A crystal with a prescribed band gap from among crystals of space group Cm

The question here is which of 11 crystals of space group Cm has a band gap of 2.61 eV, to within 0.10 eV. I calculated the band gap of the candidates one after another with SCAN, using VASP. I took the crystal structures from earlier relaxations performed with PBE. The candidates and their known mean atomic masses are shown in the table below.

| candidate | mean atomic mass (u) |
|---|---|
| Si2Ge3Sn3 | 78.77 |
| TaNbCN | 74.97 |
| Lu2SiGeO7 | 51.15 |
| MnFePt | 101.95 |
| HfSnC2 | 80.31 |
| HfSiN2O | 50.12 |
| Ga4Sb2AsP | 78.54 |
| Ga2In2SbAs3 | 89.45 |
| Ge4SN4O | 39.46 |
| AlGaIn2O6 | 42.23 |
| Sc2GaInO6 | 37.04 |

Earlier results for crystals of space group Cm show that those with a higher mean atomic mass mostly have a smaller band gap. I used this trend to guide the choice of candidates.

1. I began with MnFePt and found a band gap of 0.00 eV.
2. This is too low, so I turned to a crystal with a lower mean atomic mass: TaNbCN, whose mean atomic mass is 74.97 u. It gave 0.00 eV.
3. That is too low. Moving to a lower mean atomic mass, I calculated AlGaIn2O6, whose mean atomic mass is 42.23 u, and found 2.09 eV.
4. With the result too low, I selected Sc2GaInO6, which has a lower mean atomic mass of 37.04 u. It yielded 3.34 eV.
5. Drawing a straight line through the two most recent points, I expect the target at a mean atomic mass of roughly 40.07 u. I therefore calculated Ge4SN4O, whose mean atomic mass of 39.46 u is the closest left, and obtained 2.68 eV.

This agrees with 2.61 eV within the tolerance, so no further candidates needed to be examined.